## The minimum direct gap of crystals that contain potassium and the search for a wanted value

The aim of this search is to find which of 14 crystals that contain potassium has a minimum direct gap of 3.38 eV, within 0.20 eV. The minimum direct gap is calculated with PBE0@PBE in GPAW for one candidate at a time. The geometries were taken from an earlier relaxation with PBE. The known values of the mean atomic mass for the candidates are collected in the following table.

```
candidate,structure,mean atomic mass (u)
K2TaNbO6,P4mm,45
K2SnPbI6,P4/mmm,117
KLi6BiO6,R-3m,28
KMgF3,cubic perovskite,24
KAuC2N2,R-3,48
KLaHf2O6,P4/mmm,63
KIO4,I4_1/a,38
KCl,rock salt,37
K2Ca2AsP,P4mm,44
K2ZrAlBO6,R3m,28
Rb3K3Ag2O2,P-4m2,62
KHf2BiO6,P4/mmm,70
KInS2,R-3m,55
K2SnBr6,P4/mnc,75
```

Earlier results for crystals that contain potassium indicate that a higher mean atomic mass mostly goes together with a smaller minimum direct gap. The choice of candidates was based on this. The search begins with Rb3K3Ag2O2, for which the calculation gives 2.21 eV. This is too low, so a crystal with a lower mean atomic mass is tried next: KAuC2N2, whose mean atomic mass is 48 u. It gives 4.59 eV. By a linear estimate from the last two runs, the target lies at a mean atomic mass of about 55 u. The calculation for the nearest remaining candidate, KInS2 with 55 u, gives 3.55 eV. Since this lies within the tolerance, the crystal in question is the one sought, and the search stops after three runs.